The question is which of 16 crystals of space group R3 reaches a degree of spin polarisation near the Fermi level of 54 %, with a tolerance of 4 %. Candidates are calculated individually with PBEsol in GPAW 26.7.0.

The volume per atom of each candidate is known from earlier calculations and is listed below.

```json
[
  {"candidate": "VAl2BiO6", "volume per atom (Å³)": 10.3},
  {"candidate": "ScRuBi2O6", "volume per atom (Å³)": 12.7},
  {"candidate": "TiAl3O6", "volume per atom (Å³)": 9.1},
  {"candidate": "MnRu3Ge4", "volume per atom (Å³)": 13.8},
  {"candidate": "NbCr2AlS6", "volume per atom (Å³)": 17.0},
  {"candidate": "Cr3ReSi4", "volume per atom (Å³)": 12.3},
  {"candidate": "MnCo3Ge3Pb", "volume per atom (Å³)": 13.7},
  {"candidate": "Fe2BiAsO6", "volume per atom (Å³)": 11.8},
  {"candidate": "FeNiBi2O6", "volume per atom (Å³)": 11.4},
  {"candidate": "MnCr3Si4", "volume per atom (Å³)": 11.7},
  {"candidate": "ScFe2RuO6", "volume per atom (Å³)": 10.4},
  {"candidate": "Ti2FeNiO6", "volume per atom (Å³)": 10.0},
  {"candidate": "Fe3SO6", "volume per atom (Å³)": 11.7},
  {"candidate": "ScFe2BiO6", "volume per atom (Å³)": 11.0},
  {"candidate": "LaFe2RuO6", "volume per atom (Å³)": 11.3},
  {"candidate": "NbV2MoS6", "volume per atom (Å³)": 16.1}
]
```

The candidates are crystals of space group R3. For such crystals of space group R3, earlier results link a larger volume per atom with a lower degree of spin polarisation near the Fermi level in most cases. The choice relies on this link.

For the first candidate, ScFe2RuO6, the degree of spin polarisation near the Fermi level comes out as 69 %. Above target. Next is LaFe2RuO6, chosen for its larger volume per atom (11.3 Å³), with the result 77 %. For LaFe2RuO6, the result departs from the rule of thumb and moves away from the target. Factors besides volume per atom play a role here. The search proceeds. Since the value is above the target, a crystal with a larger volume per atom is chosen next. This is ScRuBi2O6 (12.7 Å³), which gives 91 %. Contrary to the expected trend, ScRuBi2O6 moved the value away from the target. The volume per atom is therefore not the only factor, and the search goes on. Since the value is above the target, a crystal with a larger volume per atom is chosen next. This is MnRu3Ge4 (13.8 Å³), which gives 3 %. On a linear estimate, the target corresponds to a volume per atom of about 13.2 Å³. Among the candidates not yet tried, MnCo3Ge3Pb is closest with 13.7 Å³. Its result is 55 %. This is within the tolerance. The search ends after five runs with this crystal.